## The strain along [110] under uniaxial stress at which LiPb (CsCl type) reaches a target Fermi velocity

At which strain along [110] under uniaxial stress does the Fermi velocity of LiPb (CsCl type) come to 13.820 ×10⁵ m/s, within 0.020 ×10⁵ m/s? Calculations with PBE in GPAW 26.7.0 are used to answer this. Before these calculations, the crystal structures were relaxed with PBEsol. Calculations are available only at the following settings: -3.6, -2.4, -1.2 and 0 %.

The search begins at 0 %, which gives 14.000 ×10⁵ m/s. With the first value too high at an end of the available range, all remaining settings lie on one side of it. Next comes −2.4 %, at which the result is 13.814 ×10⁵ m/s. The result agrees with the target of 13.820 ×10⁵ m/s within the tolerance, so the search stops here.